### Determination of the biaxial strain in the (0001) plane at which HfS2 (CdI2 type) attains a specified band gap

The question considered is which biaxial strain in the (0001) plane brings the band gap of HfS2 (CdI2 type) to 0.807 eV, with a tolerance of 0.007 eV. It is answered by LDA calculations in FLEUR MaX-R8.1. The geometries used here were obtained from an earlier relaxation with PBE+D3(BJ). Calculations are available only at the following settings: 0, +0.8, +1.6 and +2.4 %.

Starting at 0 %, the value obtained is 0.675 eV. A value that is too low at the outermost setting leaves only one direction open. This was the outcome of the first run, and the search continued with +0.8 %, which gave 0.721 eV. From the last two points, a linear estimate puts the target at roughly +2.30 %. The nearest setting is +2.4 %, where the result is 0.807 eV. With this result the target of 0.807 eV is met within the tolerance, and the search ends.

The table below summarises the runs described above, listed in the sequence in which they were made.

| strain (%) | band gap (eV) |
|---|---|
| 0 | 0.675 |
| 0.8 | 0.721 |
| 2.4 | 0.807 |